Reaching a chosen density in SiGe (P-6m2) by adjusting biaxial strain in the (10-10) plane

For SiGe (P-6m2), we search for the biaxial strain in the (10-10) plane that yields a density of 3.98 g/cm³, allowing a deviation of 0.01 g/cm³. Each trial is a calculation with SevenNet-l3i5 in SevenNet 0.13.0. A run is possible at each of -3.6, -2.4, -1.2 and 0 %, and these are the only settings we can use.

We begin at 0 %, where the calculation yields 3.80 g/cm³. The result up to this point is too low. It is known that stretching a crystal usually lowers its density, so the setting has to be shifted accordingly, and with −2.4 % the calculation gives 3.92 g/cm³. From the last two points, a straight line hits the target at about −3.6 %. Running at −3.6 %, as close as the settings allow, yields 3.98 g/cm³. This lies within the tolerance of the target, so the search ends here.

The runs described above are gathered in the table that follows, arranged in the order in which they were performed.

```
strain (%)	density (g/cm³)
0	3.80
-2.4	3.92
-3.6	3.98
```